# Searching single layers for a wanted electron affinity

I looked for an electron affinity of 4.22 eV, within 0.08 eV, among 10 single layers. Each candidate was calculated in turn, using HSE03 in VASP. The structures were relaxed first, with PBEsol. These calculations used them as they were. Here is the band gap of each candidate from earlier calculations.

| candidate | band gap (eV) |
|---|---|
| BiSbTeSe2 | 1.18 |
| Zr2Hf4Se7S5 | 1.20 |
| Hf2Se3S | 1.04 |
| ZrHf2S6 | 1.74 |
| Ga3P2N | 2.06 |
| SnSe2 | 1.25 |
| MgO | 4.02 |
| Hf3SnSe7S | 0.69 |
| SiGe10P12C | 1.83 |
| CdSe | 1.02 |

Among single layers, a larger band gap mostly goes with a smaller electron affinity. That guides the choice here. First up was Zr2Hf4Se7S5. The result was 5.00 eV. Too high. Next was SiGe10P12C, with a larger band gap of 1.83 eV. The result was 4.21 eV. That matches 4.22 eV within the tolerance. This is the one. It took two runs.